The question is which of 11 crystals of space group Pmn2_1 reaches a shear modulus of 35.4 GPa, within 3.0 GPa. We answer it by calculating one candidate after the other with SevenNet-0 in SevenNet 0.13.0.

For each candidate, the table lists the mean nearest-neighbour distance from earlier calculations.

| candidate | mean nearest-neighbour distance (Å) |
|---|---|
| NaBiSeS | 2.87 |
| FePI | 2.40 |
| Ru2AsP | 2.40 |
| MnCoAs2 | 2.35 |
| ZnCd2TeSeS | 2.57 |
| AlCuSe2 | 2.37 |
| Fe3NiB4 | 1.94 |
| Pd2SiGe | 2.49 |
| TiSiO4 | 1.84 |
| PtRuRe2Si2 | 2.46 |
| ZrNiSi2 | 2.49 |

Earlier results for crystals of space group Pmn2_1 show that those with a larger mean nearest-neighbour distance mostly have a lower shear modulus. We use this to guide the choice.

The search opens with ZnCd2TeSeS. Its shear modulus is 13.9 GPa.

Since we are below the target, we choose a crystal with a smaller mean nearest-neighbour distance. FePI, at 2.40 Å, gives 33.6 GPa.

This is the crystal we were looking for, and the search ends here after two runs.